The goal is to find the thickness of a film with (010) faces that gives Ga2InN3 (Imm2) an electron affinity of 5.08 eV, within 0.02 eV. Calculations with rev-vdW-DF2 in CP2K are used for this. These calculations start from structures that had already been relaxed with PBE. We were limited to runs at 5, 10, 15 and 20 Å.

The first calculation is at 15 Å. The result is 5.36 eV. The result is above the target. With only one run, the direction is not yet known. A second run at 5 Å gives 5.08 eV. This is within the tolerance. The search is complete.